This section determines, by PBE calculations in CP2K, the biaxial strain in the (0001) plane that brings the strain normal to the plane of Hf3CN2 (P-3m1) to 1.0 % with a tolerance of 0.1 %. Runs may be carried out at -1.6, -0.8, +0.8 and +1.6 %, and at no other settings.

Starting at +1.6 % yields −0.9 %.

The value so far is too low. Since a crystal that is stretched in a plane usually gets thinner across it, the next setting lies on the side this indicates, and −0.8 % gives 0.5 %.

Fitting a straight line to the last two results puts the target at roughly −1.66 %. The closest setting that can be used is −1.6 %, and it gives 1.0 %.

The search therefore stops at −1.6 %, where the value of 1.0 % meets the target of 1.0 %. In all, three runs were needed.